Candidates are drawn from 9 crystals that contain silicon, and for each in turn the formation energy is calculated with HSE06 in VASP. The aim is a value of -2.53 eV/atom, within 0.09 eV/atom. Each candidate's mean atomic mass, known beforehand, is given in the table below.

```
candidate,mean atomic mass (u)
La2MgSiO6 (R-3),43
MgSiSb2 (I-42d),74
CdSiO3 (R-3c),38
Si3SnO8 (P3),28
SiPb6O8 (F-43m),93
ZnSiAsP (I2_12_12_1),50
Ag2HgSiSe3O (Cm),87
ZnSiAsP (P-4),50
CdSiP2 (I-42d),51
```

In earlier results for crystals that contain silicon, those with a higher mean atomic mass have mostly shown a higher formation energy. The search makes use of this.

The first candidate is ZnSiAsP (P-4), with a formation energy of -0.33 eV/atom.

The result exceeds the target. The next candidate is therefore Si3SnO8, whose mean atomic mass is lower at 28 u, and it yields -2.56 eV/atom.

With the target of -2.53 eV/atom met within the tolerance, the search ends here, after two runs, with this crystal.